Goal: find the biaxial strain in the (0001) plane at which the volume per atom of Al3Sb2N (P3m1) equals 22.21 Å³ to within 0.05 Å³. Method: PBE calculations in VASP 6.6.1. The available settings are -3.6, -2.4, -1.2 and 0 %. Values between them cannot be run.

The first run, at 0 %, gives 22.96 Å³. At this point the result is too high. It is known that stretching a crystal usually gives it more volume. Applying this, the next setting is -2.4 %, and the run gives 22.21 Å³. No further runs are needed, because this value is within the tolerance. In total, the search took two runs.